This search looks for the strain along [010] under uniaxial stress that gives ZrSn3S8 (C2/m) a volume per atom of 22.49 Å³, allowing 0.01 Å³. All runs are done in VASP with PBE+D3(BJ). For this search, runs are limited to -0.5, 0, +0.5 and +1 %.

Starting point: 0 %, with a result of 22.43 Å³. So far the result is too low. It is known that stretching a crystal usually gives it more volume. The next setting is therefore +0.5 %, and it yields 22.49 Å³. With this result inside the tolerance of the target, the search is complete.